The question considered here is the strain along [0001] under uniaxial stress at which B2SbP (R3m) attains a band gap of 0.40 eV, with a tolerance of 0.01 eV. Calculations with PBE+D3, carried out in VASP 6.6.1, are used to answer it. Calculations are available only at -3, -1.5, 0, +1.5 and +3 %.

The first run, at 0 %, gives 0.35 eV. The value is lower than the target. To establish which way to proceed, a second calculation is performed at +3 %, which yields 0.18 eV. On a linear estimate from the last two points, the target would be met at about -0.9 %. A run at -1.5 %, the nearest setting available, gives 0.40 eV. The result meets the target of 0.40 eV within the tolerance, so the search stops after three runs.